Searching crystals of space group P3m1 for a target longitudinal speed of sound

The candidates are 13 crystals of space group P3m1, and the target is a longitudinal speed of sound of 4.9 km/s, within 0.2 km/s. Calculations with PET-OMat-S in UPET treat them one at a time. Earlier calculations provide the mean nearest-neighbour distance of all candidates, as summarized below.

```
candidate	mean nearest-neighbour distance (Å)
CuPd2Sn	2.66
EuSnN2	2.17
Ga3CoCu	2.44
Al3CuAg	2.53
MgCdTe2	2.84
Al3CoNiRu	2.50
Co2NiIr	2.49
ZrNb5CN5	2.22
Al6Sb3As2P	2.53
V3Ga2WC2	2.21
TaCr3CN3	2.07
Cd3Hg3TeS5	2.60
TaWN	2.19
```

The choice is guided by earlier results for crystals of space group P3m1: in these, a larger mean nearest-neighbour distance mostly comes with a lower longitudinal speed of sound. Cd3Hg3TeS5 comes first and gives 3.3 km/s. A value that is too low calls for a smaller mean nearest-neighbour distance, so Co2NiIr, whose mean nearest-neighbour distance is 2.49 Å, is calculated next, giving 5.2 km/s. A straight line through the last two results puts the target at a mean nearest-neighbour distance of about 2.51 Å. Of the remaining candidates, Al3CoNiRu comes nearest with 2.50 Å and gives 6.6 km/s. With Al3CoNiRu, the result moved the wrong way, a sign that the mean nearest-neighbour distance does not determine everything. The search proceeds nonetheless. Since the result exceeds the target, the next choice is Al3CuAg, whose mean nearest-neighbour distance of 2.53 Å is larger. It yields 4.8 km/s. This crystal meets the target of 4.9 km/s, so the search ends after four runs.